I want to find the isotropic strain at which GeSe (wurtzite) has a width of the top valence band of 1.83 eV, to within 0.03 eV. The runs use PBE in the unnamed code. For reference, the settings that can be run are -1.95, 0, +0.38, +2.18, +3.5 and +3.72 %. Values in between cannot be computed directly.

First run: at 0 %, the value is 2.10 eV. That is higher than wanted. A second run at +2.18 %, to find the direction, gives 1.88 eV. Closer, but not there yet. I continue to +3.72 % and get 1.72 eV. The target lies between the results at +2.18 % and +3.72 %, so the next run is at +3.5 %, between them. It gives 1.74 eV. The target of 1.83 eV sits between the results for +2.18 % and +3.5 %, two neighbouring settings, and neither result is close enough. So the search stops here without a match. The closest run is +2.18 %, which gives 1.88 eV. A straight line between the two results would cross the target at about +2.65 %.